Matching a target maximum zone-centre phonon frequency without LO shift within crystals that contain antimony

Which of 9 crystals that contain antimony reaches a maximum zone-centre phonon frequency without LO shift of 1464.95 cm⁻¹? A deviation of up to 30.00 cm⁻¹ is accepted. The candidates are calculated one after the other, using SevenNet-0+D3(BJ) in SevenNet.

For each candidate, the mean atomic mass is already known. It is given below.

```
candidate    structure  mean atomic mass (u)
KNbSb2O6          P4mm                  47.2
Bi2Sb2Te5Se       C2/m                 137.8
Bi3SbTe4Se2         Cm                 141.7
Al2GaSb3          P3m1                  81.5
Ga4BiSb3         P-4m2                 106.6
Sb2SeSI2        Pmn2_1                 101.4
Sb2CO5            Imm2                  41.9
Sb4TeSe4O           Cm                  94.7
GaIn4Sb3As2         Cm                 104.4
```

Among crystals that contain antimony, a higher mean atomic mass mostly goes with a lower maximum zone-centre phonon frequency without LO shift. Earlier results show this. The search uses it as a guide.

The first calculation is for Al2GaSb3. The result is 290.59 cm⁻¹.

Since the value is too low, Sb2CO5 follows. Its mean atomic mass of 41.9 u is lower. The calculation gives 1459.89 cm⁻¹.

The condition is fulfilled by this crystal. No further candidates are examined.